### The biaxial strain in its plane at which CdBr2 (single layer) reaches a given film height

Question: at which biaxial strain in its plane does the film height of CdBr2 (single layer) reach 3.096 Å, within 0.004 Å? Calculations with r2SCAN in the unnamed code answer it. Only the following settings are available: -0.75, 0, +0.75 and +1.5 %.

First run: 0 %, giving 3.124 Å.
A second run is needed to find the direction, since the value is too high. At −0.75 % it gives 3.154 Å.
From the last two runs, a straight line puts the target at about +0.70 %. At +0.75 % the value is 3.096 Å.
That meets the tolerance, and the search stops after three runs.